Finding a crystal with a given minimum direct gap among crystals that contain mercury

Which of 11 crystals that contain mercury comes to a minimum direct gap of 0.972 eV, within 0.070 eV, is found by calculating the candidates one after another with HSEsol in VASP 6.6.1. The atomic positions and cell shapes come from an earlier relaxation with PBEsol, a different method from the one used for the values themselves.

The mean atomic mass needs no new calculation, since it is known for every candidate. Here it is.

| candidate | structure | mean atomic mass (u) |
|---|---|---|
| MgZn2Hg3Te6 | P3m1 | 127 |
| HgCdSe2 | P3m1 | 118 |
| Cd2HgTe3 | P3m1 | 135 |
| BeHgS2 | P-4m2 | 68 |
| HgH2 | rutile | 68 |
| MgHg2SeS2 | P3m1 | 95 |
| CdHgTeSe | R3m | 130 |
| HgPdP4 | Pc | 72 |
| MgHgO2 | P-4m2 | 64 |
| ZnHgTeSe | P3m1 | 118 |
| CdHgTeSe | Pmm2 | 130 |

Earlier results for crystals that contain mercury show that those with a higher mean atomic mass mostly have a smaller minimum direct gap. This trend guides the choice among the candidates.

Starting with CdHgTeSe (R3m), we find a minimum direct gap of 0.307 eV. Since the value falls short, the search moves to HgCdSe2, whose mean atomic mass of 118 u is lower. It gives 0.493 eV. A linear estimate from the two latest results suggests a mean atomic mass of roughly 87 u. Among those not yet tried, MgHg2SeS2 is nearest, with 95 u. Its result is 0.679 eV. Too low, so we move to a lower mean atomic mass. The choice is HgPdP4, whose mean atomic mass is 72 u, and its result is 1.150 eV. After four runs, the search comes up empty. The results point to a mean atomic mass somewhere between 72 u and 95 u for the wanted crystal, but no remaining candidate has one there. The nearest was HgPdP4, at 1.150 eV.